### Search among crystals that contain nitrogen for a specified mean nearest-neighbour distance

Using VASP with PBEsol, the mean nearest-neighbour distance is calculated for candidates from 15 crystals that contain nitrogen, one at a time, until one reaches 2.162 Å within 0.020 Å. Each candidate's mean atomic mass is known beforehand and is given in the table below.

| candidate | structure | mean atomic mass (u) |
|---|---|---|
| Al2InN3 | P-3m1 | 35.13 |
| TiIn2Co5N2 | I4/mmm | 60.02 |
| YScBN3 | P3m1 | 31.12 |
| Hf2Nb2RuN5 | R3m | 71.39 |
| ZrNb2N3 | P4/mmm | 53.18 |
| Ga3AlN4 | Cm | 36.52 |
| B3As2N | Imm2 | 32.71 |
| ScAl2GaN4 | P2/m | 28.08 |
| Ga2PN | P4/mmm | 46.11 |
| Sn2N | I4_1/amd | 83.81 |
| B8P7N | P3m1 | 19.83 |
| YGaInN3 | P3m1 | 52.58 |
| Hf3Nb2N5 | C2/m | 79.13 |
| Ti2InN | P6_3/mmc | 56.14 |
| ZnAl6SiN8 | Pm | 22.96 |

Among crystals that contain nitrogen, a higher mean atomic mass has mostly gone with a larger mean nearest-neighbour distance in earlier results. This trend is used to choose which candidate to try.

Starting with YScBN3 gives a mean nearest-neighbour distance of 2.128 Å. The result lies below the target. The next choice, Al2InN3, has a higher mean atomic mass of 35.13 u and gives 2.096 Å. With Al2InN3 the value drifted away from the target instead of approaching it. This indicates that the mean atomic mass is not the whole story, and the search continues. With the value below the target, a candidate with a higher mean atomic mass is needed, and Ga3AlN4 (36.52 u) gives 1.919 Å. Ga3AlN4 does not follow the expected trend: its result is further from the target. The mean atomic mass alone is therefore not a reliable guide, and the search carries on. With the value below the target, a candidate with a higher mean atomic mass is needed, and TiIn2Co5N2 (60.02 u) gives 2.078 Å. A straight line through the two most recent results gives an estimated mean atomic mass of 72.44 u for the target. Hf2Nb2RuN5, whose mean atomic mass of 71.39 u is the nearest available, gives 2.175 Å. With this the search is complete after five runs: this is the crystal required.